Runs with PBEsol in Quantum ESPRESSO are used to determine the biaxial strain in the (010) plane at which Ti3Al5 (Pmmm) has a volume per atom of 16.127 Å³, within 0.040 Å³. Results can only be obtained for 0, +1, +2 and +3 %.

At 0 %, the first calculation gives 15.626 Å³. At this stage the result is too low. It is known that stretching a crystal usually gives it more volume, so the search moved to +2 %, which gave 16.013 Å³. The last two runs, joined by a straight line, reach the target at approximately +2.6 %. The next run is therefore at +3 %, which gives 16.201 Å³. Neither +2 % nor +3 % gives a result within the tolerance, although the target, 16.127 Å³, lies between them. The closer of the pair is +3 %, at 16.201 Å³. Interpolating linearly between them gives an estimate of about +2.6 %.